A search over crystals of space group Fdd2 for a given volume per atom

The question here is which of 12 crystals of space group Fdd2 has a volume per atom of 21.65 Å³, within 0.40 Å³. The volume per atom is calculated with PBE+U in VASP, one candidate at a time. Below, each candidate is listed with its mean atomic mass, which was known beforehand.

```
candidate   mean atomic mass (u)
Cr2Co2O7                    30.4
Cr2Te2O9                    38.7
Gd3Ni3Sb4                  113.5
Mn3PbSO8                    40.9
CaV2As2O10                  30.1
Na2ZnCr2O6                  28.3
Mn2Os2O9                    48.8
Eu2AlPd2                   108.7
FeAg2Si2O6                  38.5
Gd2Pt2Ge                   155.5
BaVOF4                      40.0
Mn2Cr2O7                    29.6
```

What helps here is that, for crystals of space group Fdd2, earlier results show a higher mean atomic mass mostly going with a larger volume per atom. I picked candidates on that basis. First came FeAg2Si2O6. Its volume per atom came out at 14.27 Å³. The result lies below the target. The next candidate was Gd3Ni3Sb4, with a higher mean atomic mass of 113.5 u, and it gave 21.75 Å³. That matches the target of 21.65 Å³ within the tolerance, so this is the crystal I was looking for. It took two runs to find it.